### Searching crystals that contain tungsten for a given formation energy

Which crystal, of 10 crystals that contain tungsten, reaches a formation energy of −2.0539 eV/atom, within 0.0700 eV/atom? Candidates are calculated singly with rVV10 in the unnamed code.

The table lists the known mean atomic mass for each candidate.

| candidate | mean atomic mass (u) |
|---|---|
| Pt2WSnS8 (Cm) | 79.10 |
| ZrW3Te8 (Pm) | 138.63 |
| ReW2SnS8 (P3m1) | 77.42 |
| NbWS4 (P-6m2) | 67.50 |
| WO2 (R3m) | 71.95 |
| CrW2MoO12 (Cm) | 44.23 |
| WTeS (R3m) | 114.50 |
| NbW2MoSe8 (P-6m2) | 99.03 |
| HfWSe4 (P3m1) | 113.04 |
| Ti3WTe2Se5S (P3m1) | 84.13 |

In earlier results for crystals that contain tungsten, mean atomic mass and formation energy mostly rise together. A candidate with a higher mean atomic mass is therefore expected to have a higher formation energy.

The first candidate is WTeS, with a formation energy of −0.3724 eV/atom.

Since the value is too high, CrW2MoO12 is tried next for its lower mean atomic mass of 44.23 u. It gives −2.0669 eV/atom.

The result lies within the tolerance, so this is the crystal being sought.